The question is at which pressure the density of FeNiSn2 (P6/mmm) reaches 9.02 g/cm³, to within 0.04 g/cm³. We answer it by calculation with PET-OMat-S in UPET. It is worth stating the constraint explicitly: the only settings available for runs are 0, 3, 6 and 12 GPa.

At 0 GPa, the starting point, the result is 8.21 g/cm³. The value so far is too low. Since pressure raises the density, the next setting should lie on the side this indicates, and so we take 3 GPa, which gives 8.45 g/cm³. A linear estimate from the last two runs puts the target at roughly 10.1 GPa. The nearest setting is 12 GPa, which gives 9.04 g/cm³. That settles it. At 12 GPa, the result of 9.04 g/cm³ lies within the tolerance, after three runs.